Calculations with PBE+D3(BJ) in VASP 6.6.1 are performed on one candidate at a time to find which of 12 crystals of three elements has a maximum zone-centre phonon frequency without LO shift of 231.84 cm⁻¹, within 10.00 cm⁻¹.

Values of the volume per atom are available from earlier calculations for all candidates and are collected in the table below.

```
candidate  structure  volume per atom (Å³)
LiInBr4         Cmmm                  27.4
TaBiC2           R3m                  18.5
LiGaSe2        P-6m2                  24.0
InBrO           Pmmn                  21.7
ZrIN            Pmmn                  23.9
LuYCl6            C2                  29.1
MgZnO2          P3m1                  12.0
TiPtS4          P3m1                  18.8
ZrSn4S10       P-3m1                  22.4
MgSnO2          I4mm                  17.0
Ca2I3Br         P3m1                  37.5
SnPbO2          P4mm                  18.7
```

In earlier results for crystals of three elements, crystals with a larger volume per atom were mostly found to have a lower maximum zone-centre phonon frequency without LO shift, and this was taken into account in choosing the next candidate. The first crystal examined is LiGaSe2, and its maximum zone-centre phonon frequency without LO shift is 358.93 cm⁻¹. This result is too high, so a crystal with a larger volume per atom is taken next: LuYCl6, with a volume per atom of 29.1 Å³. It gives 264.97 cm⁻¹. To lower the result, a crystal with a larger volume per atom is selected: Ca2I3Br (37.5 Å³). Its calculation yields 230.94 cm⁻¹. This crystal meets the target within the tolerance and is thus the one being looked for.